Search over strain along [010] under uniaxial stress for a set transverse strain in AlGa3AsP3 (Cm)

Target: a transverse strain of 0.8 % for AlGa3AsP3 (Cm), within 0.1 %. The setting varied is strain along [010] under uniaxial stress, and each run uses PBEsol in VASP 6.6.1. Only the following settings can be calculated: -3, -1.5, +1.5 and +3 %.

The search starts at +3 %, which gives −0.7 %. So far the value is too low. It is known that a crystal that is stretched in one direction usually shrinks across it. Accordingly, −1.5 % is tried next and gives 0.4 %. A straight line through the last two runs reaches the target at about −3.1 %. The nearest available setting is −3 %, which gives 0.7 %. This is within the tolerance, so the search ends.

The table below gives every run, in chronological order.

```
strain (%)  transverse strain (%)
3                            −0.7
−1.5                          0.4
−3                            0.7
```